Here's the question. We have 11 crystals of 5 elements. Which one has a formation energy of -1.508 eV/atom, within 0.100 eV/atom? We calculate the formation energy with PBEsol in VASP, one candidate at a time.

Here is what earlier calculations give for the volume per atom of each candidate.

\begin{tabular}{lr}
\hline
candidate & volume per atom (Å³) \\
\hline
Sr3CaHf2Sn2O12 (P-4) & 13.17 \\
CsRb3Li2In2Cl12 (R3m) & 26.48 \\
AlGa3In2Sb3As3 (P1) & 27.50 \\
SrH2CClO3 (C2/m) & 12.97 \\
HfTiZn2Cd2Pd2 (Pmm2) & 16.62 \\
LaScAlBiO6 (P4/n) & 11.79 \\
ZrCdAu6Se3S3 (R3) & 23.03 \\
LiMg2Ag3C4O12 (P1) & 10.69 \\
FeCoSb2PS (Pm) & 16.18 \\
SrZrSnPbO6 (I-4) & 13.61 \\
YAl2Ga2InN6 (P1) & 12.49 \\
\hline
\end{tabular}

Earlier results for crystals of 5 elements show a pattern. Those with a larger volume per atom mostly have a higher formation energy. We use that to pick the next candidate.

1. First candidate: FeCoSb2PS. Result: -0.373 eV/atom.
2. Above target. Next is LiMg2Ag3C4O12, whose volume per atom is smaller, at 10.69 Å³. We get -1.520 eV/atom.

That is close enough to -1.508 eV/atom. We are done after two runs.